### Matching a target ionisation energy among films with (010) faces

Here we search 12 films with (010) faces for an ionisation energy of 4.84 eV, to within 0.06 eV. Each candidate is calculated in turn with PBEsol, using GPAW.

For every candidate, earlier calculations provide the mean nearest-neighbour distance, listed below.

```
candidate        crystal structure    film  mean nearest-neighbour distance (Å)
AlIn2P3(010)                  Imm2  12.2 Å                                 2.42
GeSnTe2(010)                    Cm   6.4 Å                                 2.75
Sn3Te2Se(010)                 C2/m  13.1 Å                                 2.89
Li2Ga2Se3S(010)                 Cm   9.8 Å                                 2.35
Ge2SnTe2Se(010)                 Cm   6.3 Å                                 2.68
AlGa2As3(010)                 Imm2  18.1 Å                                 2.45
SnS(010)                      Pnma   6.0 Å                                 2.49
SnSiO4(010)                   Cmmm   9.7 Å                                 1.85
Ge4Te2SeS(010)                  Cm   6.0 Å                                 2.52
ZnCd3Te4(010)                   Cm   9.0 Å                                 2.68
Mg2SeS(010)                   Pmmn  10.6 Å                                 2.60
Li4BrCl3(010)                 C2/m   5.5 Å                                 2.48
```

In earlier results for films with (010) faces, a lower ionisation energy mostly came with a larger mean nearest-neighbour distance, so the mean nearest-neighbour distance serves as a guide.

The first candidate is SnS(010), with an ionisation energy of 4.94 eV. Too high, so the next pick has a larger mean nearest-neighbour distance. That is Ge4Te2SeS(010), at 2.52 Å, and it comes out at 4.82 eV. This crystal meets the target, so the search is done.